We search 12 films with (11-20) faces that contain tellurium for an electron affinity of 4.395 eV, within 0.050 eV. One candidate is calculated at a time, with r2SCAN in the unnamed plane-wave code. Before these calculations, all structures had been relaxed with PBE. Earlier calculations give the band gap of every candidate. The values are listed below.

```
candidate          crystal structure    film  band gap (eV)
Pb4TeSeS2(11-20)                 R3m   6.6 Å          0.871
PtTeSe(11-20)                   P3m1   3.9 Å          0.662
CaTiTeO2(11-20)                 P3m1   7.3 Å          1.027
Sn4PbTe2S3(11-20)                R3m   4.3 Å          1.408
CdHgTeSe(11-20)                 P3m1   6.8 Å          1.662
LiGaTe2(11-20)                   R3m  15.4 Å          0.733
ZnCdTeSe(11-20)                  R3m  15.3 Å          1.564
CdSnTe3(11-20)                   R3m   4.4 Å          1.317
AuGe2SbTe5(11-20)               P3m1   8.6 Å          0.462
AlAgTe2(11-20)                  R-3m   4.1 Å          2.508
GeSn2Te2Se(11-20)               P3m1   8.7 Å          0.897
Cd3TeS2(11-20)                 P-3m1   8.0 Å          0.674
```

Earlier results for films with (11-20) faces that contain tellurium show that those with a larger band gap mostly have a smaller electron affinity. This guides the choice.

1. The search begins with AlAgTe2(11-20), which gives 3.318 eV.
2. Below the target, so we move to a smaller band gap. CaTiTeO2(11-20) has 1.027 eV and gives 3.281 eV.
3. The result for CaTiTeO2(11-20) does not follow the rule of thumb. So band gap does not explain everything. The search continues. Since the value is too low, the next candidate should have a smaller band gap. For AuGe2SbTe5(11-20) (0.462 eV), the result is 4.370 eV.

This is the one that was looked for. The search stops after three runs.